Which of 12 crystals that contain tellurium has a volume per atom of 30.8 Å³, within 0.4 Å³? I worked through them one at a time with r2SCAN+D3(BJ) calculations in the unnamed plane-wave code. Here are the candidates with their known mean atomic mass:

```
candidate    structure  mean atomic mass (u)
Bi4Te3S3          P2/m                 131.5
NbTeSe           P-3m1                  99.8
VMo3Te8             Pm                 113.3
Te5Se               C2                 119.5
W2MoTe3Se3          Cm                 120.4
Bi4Te3Se3         R-3m                 145.6
ZnCu2GeTe4         I-4                  96.9
Ga5SbTe7Se2       P3m1                 101.4
Zn3TeS2          I-4m2                  64.6
Zn5CdTe5Se        P3m1                  96.4
AgHgAsTe3           Cc                 127.7
VMo3Te5S3           Pm                  89.4
```

In earlier results for crystals that contain tellurium, the ones with a higher mean atomic mass mostly had a larger volume per atom, which is what I used here.

The first run, on Zn5CdTe5Se, gives 28.1 Å³.

To bring the value up, VMo3Te8 is chosen for its higher mean atomic mass (113.3 u). Result: 24.9 Å³.

That result for VMo3Te8 goes against the trend, so the mean atomic mass alone doesn't decide it. I continued from this point. To bring the value up, Bi4Te3S3 is chosen for its higher mean atomic mass (131.5 u). Result: 30.6 Å³.

This is the one, and the search ends here.